**Tuning the density of ZrAl2Sn (Pmm2) by strain along [100] under uniaxial stress**

For ZrAl2Sn (Pmm2), we seek the strain along [100] under uniaxial stress giving a density of 5.339 g/cm³, with a tolerance of 0.006 g/cm³, from PET-OMat-S calculations carried out in UPET 0.3.1. Calculations are available only at -2, -1, 0, +1 and +2 %.

The first run, at 0 %, gives 5.378 g/cm³. The value so far is too high. Since stretching a crystal usually lowers its density, the next run used +2 %, which gave 5.326 g/cm³. The runs at 0 % and +2 % enclose the target. We therefore choose +1 %, between them, which gives 5.340 g/cm³. The target of 5.339 g/cm³ is thus met within the tolerance, and the search stops here. An interpolation between the runs puts the setting for exactly 5.339 g/cm³ at about +1.07 %.